## Screening crystals of space group P4_2/mnm for a target formation energy

To find which of 10 crystals of space group P4_2/mnm had a formation energy of -0.9711 eV/atom (tolerance 0.1000 eV/atom), I calculated the formation energy candidate by candidate using SevenNet with SevenNet-l3i5.

The table below lists the volume per atom of each candidate, taken from earlier calculations.

```
candidate  volume per atom (Å³)
ZnBi2O6                    13.5
TiO2                       10.7
SnO2                       12.6
Ta2ZnO6                    11.9
Ta2CuO6                    11.7
BeO                         7.3
In3Co                      21.3
LuPt4P2                    16.6
Ga3Os                      18.4
MgTa2O6                    11.8
```

For crystals of space group P4_2/mnm, a larger volume per atom had mostly gone with a higher formation energy in earlier results. I chose candidates with that in mind.

The first candidate was Ta2CuO6, and its formation energy came out as -2.2792 eV/atom.

That was too low, so I took a crystal with a larger volume per atom next: Ga3Os, with a volume per atom of 18.4 Å³. It gave -0.2621 eV/atom.

A linear estimate from the previous two results put the target at a volume per atom near 16.0 Å³. Next was LuPt4P2, whose volume per atom of 16.6 Å³ was the closest left, and it came out at -0.7613 eV/atom.

That was too high, so I took a crystal with a smaller volume per atom next: ZnBi2O6, with a volume per atom of 13.5 Å³. It gave -0.9217 eV/atom.

That matched the target of -0.9711 eV/atom within the tolerance, which made this crystal the answer.